### Choice of strain along [11-20] under uniaxial stress for a target minimum direct gap of Al2O3 (R-3c)

We search for the strain along [11-20] under uniaxial stress that brings the minimum direct gap of Al2O3 (R-3c) to 5.86 eV, within 0.01 eV, using PBEsol calculations in VASP. Runs can be made at -0.8, 0, +0.8 and +1.6 % and at no other settings.

The first run, at 0 %, gives 6.03 eV. This lies above the target. To find the direction, a second run is made at +1.6 %, which gives 5.85 eV. This lies within the tolerance, and the search is complete.